Which of 9 crystals with the spinel structure that contain sulfur has a formation energy of −0.820 eV/atom, to within 0.040 eV/atom? Candidates are calculated one after another with LDA in VASP. The mean nearest-neighbour distance of each candidate is known from earlier calculations and is listed below.

| candidate | mean nearest-neighbour distance (Å) |
|---|---|
| CaCo2S4 | 2.302 |
| Co2CuS4 | 2.205 |
| Al2CdS4 | 2.417 |
| Sc2CdS4 | 2.494 |
| MgCo2S4 | 2.254 |
| MgMn2S4 | 2.310 |
| Co2NiS4 | 2.143 |
| MgSc2S4 | 2.451 |
| Tm2CdS4 | 2.545 |

Previous results for crystals with the spinel structure that contain sulfur suggest that the formation energy is mostly lower when the mean nearest-neighbour distance is larger, and the candidates are chosen accordingly.

CaCo2S4 is taken as the starting candidate, and its formation energy is found to be −0.882 eV/atom. This lies below the target. With its smaller mean nearest-neighbour distance of 2.254 Å, MgCo2S4 is calculated next and gives −0.840 eV/atom. The result is within the tolerance, and the search ends with this crystal.